### Biaxial strain in the (010) plane as a control on the mean nearest-neighbour distance of WMoTeS3 (Imm2)

Calculations with MACE-MPA-0+D3(BJ) in MACE are used to determine the biaxial strain in the (010) plane at which WMoTeS3 (Imm2) has a mean nearest-neighbour distance of 2.449 Å, to within 0.001 Å. No settings other than -2.25, -1.5, -0.75 and 0 % were considered in the runs.

Starting at 0 %, the result is 2.462 Å. The current value is too high, and the physics offers a clear guide here: stretching a crystal usually moves its atoms apart. Following this, the search turns to -1.5 %, where the value is 2.453 Å.

A linear estimate from the last two results places the target near -2.17 %. We therefore run at -2.25 %, the closest available setting, and obtain 2.449 Å. This meets the target of 2.449 Å within the tolerance, which concludes the search after three runs.